Search over shear strain between [1-100] and [11-20] for SiC (wurtzite). Target minimum direct gap: 3.683 eV within 0.010 eV. Each run is a PBEsol calculation in SIESTA 5.4.2. The available settings are 0, +1.5, +3 and +4.5 %. No others can be run.

Run 1, at 0 %: 3.820 eV. Run one was at an extreme setting. The value was above the target. Only one direction is left to search. +1.5 % was tried next. Result: 3.764 eV. A straight line through the last two runs reaches the target at about +3.7 %. The nearest available setting is +3 %. It gives 3.708 eV. The change was in the right direction. A further step to +4.5 % gives 3.653 eV. The target of 3.683 eV is not met by any setting. It lies between the results for +3 % and +4.5 %. Both miss the tolerance. +3 % gives the closest value, 3.708 eV. Interpolation suggests about +3.7 %.